Volume per atom of HfMoCN (P3m1) as a function of biaxial strain in the (0001) plane

Target: a volume per atom of 10.58 Å³ for HfMoCN (P3m1), within 0.03 Å³. Setting: biaxial strain in the (0001) plane. Method: WC in SIESTA 5.4.2. Runs can be done only at -1.5, 0, +1.5 and +3 %, and at no other settings.

Run one is at 0 % and comes out at 10.84 Å³.

So far the result is too high, and stretching a crystal usually gives it more volume. That points to -1.5 %, and the run there gives 10.60 Å³.

That is within tolerance of the target, so the search stops here after two runs.